Calculations with PET-OMat-S in UPET search 15 crystals of space group R3m that contain carbon for a maximum zone-centre phonon frequency without LO shift of 792.19 cm⁻¹, within 10.00 cm⁻¹, one candidate at a time. Previous calculations fix the mean nearest-neighbour distance of every candidate. The table below gathers these results.

```
candidate    mean nearest-neighbour distance (Å)
Si4SnC5                                   1.9102
GeSiC2                                    1.9142
V2AlC                                     2.1991
Si8GeC                                    2.2294
TaNbSiC                                   2.3259
HfCrSiC                                   2.2126
In2TeC                                    2.3937
Nb2Si3Sn2C3                               2.1582
Si2Ge3Sn2C                                2.3914
TiCrSiC                                   2.1590
ZrSi3Ge3C                                 2.1364
Si4GeC5                                   1.9014
CeB3C3                                    1.6774
Si4PbC5                                   1.9141
HfSiCN                                    2.0885
```

Among crystals of space group R3m that contain carbon, a larger mean nearest-neighbour distance mostly goes with a lower maximum zone-centre phonon frequency without LO shift, as earlier results show. The search uses this to pick candidates. The search starts with V2AlC, whose maximum zone-centre phonon frequency without LO shift comes out at 698.09 cm⁻¹. To raise the result, the next candidate is HfSiCN, whose mean nearest-neighbour distance of 2.0885 Å is smaller. It gives 680.69 cm⁻¹. The result for HfSiCN moves away from the target, against the rule of thumb, so the mean nearest-neighbour distance is not all that matters. The search goes on. To raise the result, the next candidate is GeSiC2, whose mean nearest-neighbour distance of 1.9142 Å is smaller. It gives 786.21 cm⁻¹. With this result, the search has found the crystal it looks for.